The aim was to find the biaxial strain in the (001) plane at which the in-plane stress of HfN (zinc blende) reached −2.85 GPa, within 0.60 GPa. This was done with PET-MAD-S 1.6 calculations in UPET. The calculations were restricted to the settings -2.4, -1.2, +1.2 and +2.4 %, and no other values were accessible.

The first value obtained, at −2.4 %, was −5.96 GPa. Because more stretching needs more tensile stress, and the value obtained so far was too low, the appropriate next setting was +1.2 %. It gave 2.91 GPa.

A linear estimate from the last two runs put the target at about −1.1 %, so the next run was made at the nearest available setting, −1.2 %. It gave −2.89 GPa. The search was therefore finished, having reached −2.85 GPa within the tolerance.